## Young's modulus of crystals of space group I-4m2 that contain phosphorus: locating a target value

Search among 16 crystals of space group I-4m2 that contain phosphorus for a Young's modulus of 65 GPa, within 4 GPa. Each candidate is calculated separately with PET-MAD-S 1.6, using UPET 0.3.1.

The table gives the formation energy of the candidates, taken from earlier calculations.

```
candidate   formation energy (eV/atom)
In2CuPS2                        -0.554
Al3As2P                         -0.649
AlGa2As2P                       -0.517
GaIn2As2P                       -0.386
Al2GaAs2P                       -0.591
Al3Ga2As4P                      -0.565
LuScAsP                         -1.703
AlIn2Sb2P                       -0.255
In5SbAs2P2                      -0.325
Al8Sb4As3P                      -0.406
GaB2P3                          -0.327
Ga2InSb2P                       -0.227
AlGa4P5                         -0.565
Ga2CuPS2                        -0.650
Al5As2P3                        -0.682
Ga2InAsP2                       -0.427
```

The choice is guided by earlier results for crystals of space group I-4m2 that contain phosphorus: in these, a higher formation energy mostly comes with a lower Young's modulus.

The search begins with Al8Sb4As3P, which gives 85 GPa.

Too high. Next is a crystal with a higher formation energy, namely AlIn2Sb2P (-0.255 eV/atom), which gives 63 GPa.

The result is within the tolerance, so this is the crystal that was looked for.